### The biaxial strain in the (0001) plane at which Zn2SeS (P3m1) reaches a target density

Target: a density of 4.623 g/cm³ for Zn2SeS (P3m1), within 0.010 g/cm³, reached by adjusting the biaxial strain in the (0001) plane. Method: Stillinger-Weber, in LAMMPS 22 Jul 2025. We can perform runs at 0, +1.5, +3 and +4.5 %, but at no other settings.

The first run, at 0 %, gives 4.700 g/cm³. The value so far is too high. Since stretching a crystal usually lowers its density, the next run moves to +3 %, which gives 4.542 g/cm³. The last two runs, joined by a straight line, point to roughly +1.5 %. The closest setting that can be used is +1.5 %, and it yields 4.619 g/cm³. With this the target of 4.623 g/cm³ is met within the tolerance, and the search is complete.